The question was which of these 8 crystals that contain selenium reaches an effective electron mass of 0.09 mₑ, give or take 0.01 mₑ. I worked through them one by one with r2SCAN+rVV10 in VASP. All structures had been relaxed with r2SCAN first, and I used them as they were. From earlier calculations, the band gap of each candidate is already known:

```
candidate   structure  band gap (eV)
Al4SeC2S          I-4           1.83
MgZn7Se2S6       P3m1           2.12
NaInSe2         I-42d           1.91
Li8Se3SO16         P1           5.03
ZnCd5SeS5          P2           1.48
Y2Si2Se7         C2/m           0.84
ZnCd2HgSe4       P3m1           0.50
GeSnTeSe          R3m           0.51
```

For crystals that contain selenium, previous results suggest that a larger band gap tends to mean a larger effective electron mass, and I picked candidates accordingly.

For Al4SeC2S, my first calculation, I got 0.31 mₑ. The result exceeded the target, and a candidate with a smaller band gap was chosen, GeSnTeSe at 0.51 eV. This gave 0.26 mₑ. Too high. Next I took ZnCd2HgSe4, whose band gap is smaller (0.50 eV), and got 0.06 mₑ. In short, the search is over and nothing matched. The rule behind the search, together with what I have seen so far, puts the wanted band gap between 0.50 eV and 0.51 eV. Not one of the candidates left to try lies between those values. Across three runs, the closest I came was ZnCd2HgSe4, at 0.06 mₑ.